### SiSn3O8 (C2/m): the biaxial strain in the (001) plane needed for a target mean nearest-neighbour distance

Target: a mean nearest-neighbour distance of 1.9201 Å, within 0.0004 Å, for SiSn3O8 (C2/m). Setting varied: biaxial strain in the (001) plane. Method: rigid-ion Morse in LAMMPS. The accessible settings are limited to -1, -0.5, 0, +0.5 and +1 %.

At −1 %, the first run yields 1.9160 Å. So far the result is too low. Because stretching a crystal usually moves its atoms apart, the search moves to −0.5 %. The result there is 1.9181 Å. Drawing a straight line through the last two points puts the target near −0.02 %. At 0 %, the nearest available setting, the value is 1.9202 Å. The value falls within the tolerance, and no further runs are needed.